Which of 13 crystals of space group Imma has a formation energy of -1.33 eV/atom, to within 0.10 eV/atom? To answer this, the formation energy is calculated for one candidate at a time, with MACE-MPA-0 in MACE. For each candidate, the mean nearest-neighbour distance is already known from previous calculations. These values are collected below.

```
candidate	mean nearest-neighbour distance (Å)
ZrTaAl4	2.7770
AlCuPt	2.5106
In2PTe	2.7723
LaAlO3	2.0314
ScAlO3	1.9281
LiVGaS4	2.3947
AlCo	2.4600
TiSnO3	2.0990
InCu	2.6452
ZrNbN2	2.2596
RuW	2.7430
TiMoN	2.0694
SrRuO3	2.1083
```

Earlier results for crystals of space group Imma show that those with a larger mean nearest-neighbour distance mostly have a higher formation energy. This guides the choice of the next candidate.

First, SrRuO3 is calculated, giving -1.92 eV/atom.

The result is below the target. We therefore move to a larger mean nearest-neighbour distance and take ZrNbN2 (2.2596 Å), which gives -1.34 eV/atom.

Since this agrees with -1.33 eV/atom, the crystal sought has been found, after two runs.